The aim is to find the strain along [010] under uniaxial stress for which WMoO6 (Pmc2_1) has a band gap of 1.440 eV, to within 0.010 eV. Calculations with rVV10, carried out in VASP 6.6.1, serve this purpose. The set of permitted settings comprises -0.5, 0, +0.5 and +1 % and nothing beyond these.

At +1 %, the first run produces a value of 1.633 eV. The search began at the edge of the range of settings, where the computed value proved too high. All remaining candidates lie on a single side, and among them +0.5 % is examined next, with a result of 1.537 eV. A linear estimate based on the last two results places the target near -0.01 %. The run is therefore made at 0 %, the closest available setting, and yields 1.440 eV. This value lies within the tolerance, and the search concludes.